### Selection of a crystal with a specified band gap from crystals of space group R3m

Among 8 crystals of space group R3m, one with a band gap of 0.27 eV, within 0.03 eV, was sought. The band gap was calculated for one candidate at a time with CP2K 2026.2 at the PBE+D3 level.

The mean atomic mass, already known for each candidate, is listed in the following table.

```
candidate  mean atomic mass (u)
AlBP2                     24.93
In5Sb4P                  109.21
ZnSiN2                    30.37
In2SbAs                  106.58
BiSb3Se6                 104.81
Al4As3P                   45.46
Ga5Sb4P                   86.66
Al5Sb4P                   65.29
```

The selection is guided by earlier results for crystals of space group R3m, in which a higher mean atomic mass mostly went with a smaller band gap. BiSb3Se6 was calculated first, yielding a band gap of 0.00 eV. A result below the target was obtained, so Ga5Sb4P was selected, having a lower mean atomic mass of 86.66 u. The calculation gave 0.00 eV. The value falls short of the target. Accordingly, Al5Sb4P, whose mean atomic mass is lower at 65.29 u, was calculated next and yielded 0.26 eV. This crystal meets the tolerance and is recorded as the result of the search, which required three runs.